## Adjusting pressure to reach a set mean nearest-neighbour distance for MgIrAs2 (R3m)

The mean nearest-neighbour distance of MgIrAs2 (R3m) is to be brought to 2.3727 Å (tolerance 0.0020 Å) by varying the pressure. Each run uses PET-MAD-S 1.6 in UPET 0.3.1. Only the following settings are open for runs: 0, 1.5, 3, 4.5 and 6 GPa.

The first calculation, at 0 GPa, yields 2.4014 Å. Current value: too high. Since pressure usually brings the atoms closer together, the next setting is 1.5 GPa. Result: 2.3909 Å. The last two runs, joined by a straight line, put the target near 4.1 GPa. At 4.5 GPa, the nearest setting, the result is 2.3717 Å. That meets the target 2.3727 Å within tolerance. Search stopped after three runs.